For Ga2O3 (C2/m) I wanted the biaxial strain in the (001) plane at which the volume per atom reaches 10.24 Å³, within 0.02 Å³. I searched for it with r2SCAN calculations in the unnamed plane-wave code. Runs can be done at -3, -2, -1 and 0 % and at no other setting.

I started at 0 %, which gave 10.50 Å³. The value so far is too high. Since stretching a crystal usually gives it more volume, I moved to −2 %, which gave 10.23 Å³.

Since this lies within the tolerance, no further runs were needed. The search took two runs in total. Exactly 10.24 Å³ would be reached at about −1.93 %, by interpolation between the runs.